**Target mean nearest-neighbour distance of Ti3Co2Cu2 (I4/mmm): scan over pressure**

The aim was to find the pressure at which the mean nearest-neighbour distance of Ti3Co2Cu2 (I4/mmm) reached 2.481 Å, within 0.003 Å. This was answered with PBEsol calculations in VASP 6.6.1. No runs were possible between or beyond the listed settings, which were 0, 3, 6, 9 and 12 GPa.

At 0 GPa, the first run gave 2.525 Å. The next setting, 6 GPa, was chosen on the side indicated by the fact that pressure usually brings the atoms closer together, as the value so far was too high. It gave 2.496 Å. A linear estimate from the last two runs put the target at about 9.1 GPa. The run was made at 9 GPa, the nearest available, and gave 2.482 Å. The search closed at 9 GPa, where the value of 2.482 Å met the target of 2.481 Å.

Each run described above appears below, in the order in which it was made.

```
pressure (GPa)  mean nearest-neighbour distance (Å)
0                                             2.525
6                                             2.496
9                                             2.482
```